The target is a density of 7.78 g/cm³ for BaTi2PbO6 (Amm2), with a tolerance of 0.04 g/cm³. We vary the pressure and compute each setting with r2SCAN in VASP. Runs are possible only at 0, 5, 10 and 20 GPa, and the search therefore stays within this set.

At 10 GPa, the first calculation yields 7.46 g/cm³.

The current value is too low. Since pressure raises the density, the search moves to 20 GPa, which gives 7.78 g/cm³.

That meets the tolerance, so no further run is needed.